The task is to identify, among 16 crystals of the Cu3Au type, a crystal whose Young's modulus equals 167 GPa within 8 GPa. Calculations are performed with PET-OMat-S in UPET 0.3.1 for one candidate at a time.

Earlier calculations provide the mean nearest-neighbour distance for every candidate, and these values are collected in the table below.

| candidate | mean nearest-neighbour distance (Å) |
|---|---|
| Li3Cu | 2.7706 |
| Li3Sc | 3.1101 |
| Mn3Ge | 2.5854 |
| NiRu3 | 2.6479 |
| AlCo3 | 2.5258 |
| MgZr3 | 3.1643 |
| LuAl3 | 2.9743 |
| Co3Au | 2.6161 |
| MnPd3 | 2.7718 |
| MgAg3 | 2.9390 |
| FePd3 | 2.7491 |
| YNi3 | 2.7195 |
| Fe3Pt | 2.6432 |
| CoAg3 | 2.8520 |
| Ni3Ru | 2.5450 |
| AlMo3 | 2.7970 |

Earlier results for crystals of the Cu3Au type show that those with a larger mean nearest-neighbour distance mostly have a lower Young's modulus, and this guides the choice of the next candidate.

We begin with Co3Au, and the calculation gives 226 GPa.

This is too high, so the next candidate should have a larger mean nearest-neighbour distance. We choose FePd3, whose mean nearest-neighbour distance is 2.7491 Å, and obtain 171 GPa.

The crystal therefore matches the target within the tolerance and is the one the search was looking for.